**Band gap among crystals of space group C2/m**

Search across 12 crystals of space group C2/m. Target band gap: 4.74 eV ± 0.20 eV. Each candidate is run with G0W0@PBE in VASP 6.6.1. Geometry came from a prior r2SCAN relaxation.

Available beforehand: mean atomic mass for every candidate.

```
candidate  mean atomic mass (u)
Pb2SO5                       66
Li2ScSbS4                    39
Ge3PbO8                      46
HfTi3O8                      38
Si3SnO8                      28
YSc4InN6                     39
Li2ScAsS4                    33
C                            12
V2Zn2O7                      31
LiAsSe2                      60
LaSc4InN6                    43
Si3GeO8                      24
```

Earlier results for crystals of space group C2/m show that a higher mean atomic mass mostly comes with a smaller band gap. This guides the choice of candidate. The first crystal calculated is YSc4InN6, with a band gap of 1.73 eV. Result too low. Next candidate C, mean atomic mass 12 u, lower than before. Result 4.87 eV. This crystal meets the target within tolerance. The search stops here.